Here we look for a crystal among 10 single layers with an electron affinity of 1.563 eV, within 0.080 eV, calculating the electron affinity with PBE0@PBE in GPAW 26.7.0 candidate by candidate. All calculations start from structures that had already been relaxed with rev-vdW-DF2.

The band gap of each candidate comes from earlier calculations and is collected in the following table.

| candidate | band gap (eV) |
|---|---|
| Si3H | 2.16 |
| MoS2 | 3.09 |
| WMoTe2Se2 | 2.40 |
| AlTlBr4 | 4.20 |
| SiC | 4.02 |
| PtSn3Se8 | 2.22 |
| Sb2Se3 | 2.01 |
| PbHClO | 5.11 |
| PbSeO3 | 5.61 |
| GeSe | 2.22 |

Earlier results for single layers show that those with a larger band gap mostly have a smaller electron affinity, which helps guide the choice. First up is Sb2Se3, with a result of 3.876 eV. Since the result is above the target, a crystal with a larger band gap comes next. PbSeO3, at 5.61 eV, gives 1.588 eV. That matches 1.563 eV within the tolerance, so this crystal is the one sought, found after two runs.